### Which of the crystals of space group R3m that contain ruthenium has the wanted formation energy

The task is to find, among 13 crystals of space group R3m that contain ruthenium, one whose formation energy is -0.19 eV/atom within 0.02 eV/atom. The formation energy comes from PET-OMat-S calculations in UPET 0.3.1, run for one candidate at a time. The mean nearest-neighbour distance of each candidate is already known from earlier calculations:

| candidate | mean nearest-neighbour distance (Å) |
|---|---|
| CoNiPdRuSi8 | 2.367 |
| Nb3V3Ru2 | 2.661 |
| CoRu3Mo3 | 2.689 |
| Ni2PtRu2Si10 | 2.389 |
| Ni2PdRu2Si10 | 2.389 |
| CrCd2Pt2Ru | 2.656 |
| Ta3AlRu8 | 2.674 |
| CoNiRu2Si8 | 2.372 |
| CoPtRu2Si8 | 2.391 |
| Co2Ni2RuSi10 | 2.327 |
| NbRuCN | 2.090 |
| CoPdRu2Si8 | 2.392 |
| MgRuAs2 | 2.415 |

Among crystals of space group R3m that contain ruthenium, a larger mean nearest-neighbour distance has mostly gone with a higher formation energy in earlier results, so the next candidate is chosen accordingly. The search begins with Ta3AlRu8, which gives -0.01 eV/atom. The last result lies above the target. Going to a smaller mean nearest-neighbour distance, the choice is Nb3V3Ru2 with 2.661 Å, giving -0.18 eV/atom. That matches the target within the tolerance, so the search stops with this crystal.